The target is a density of 6.488 g/cm³ for Sr2HfMnO6 (P4/mmm), within 0.040 g/cm³. The corresponding pressure is located by a sequence of SevenNet-l3i5 calculations in SevenNet. Only the settings 0, 5, 10, 15 and 20 GPa are accessible to the calculations.

At 0 GPa, the first calculation yields 6.381 g/cm³.

The current value is too low. It is known that pressure raises the density. The search therefore moves to 5 GPa, which yields 6.589 g/cm³. The available settings do not include one that reaches 6.488 g/cm³ within the tolerance. The results for the neighbouring settings 0 GPa and 5 GPa lie on either side of it, with 5 GPa the closer at 6.589 g/cm³. Linear interpolation between these results gives about 2.6 GPa.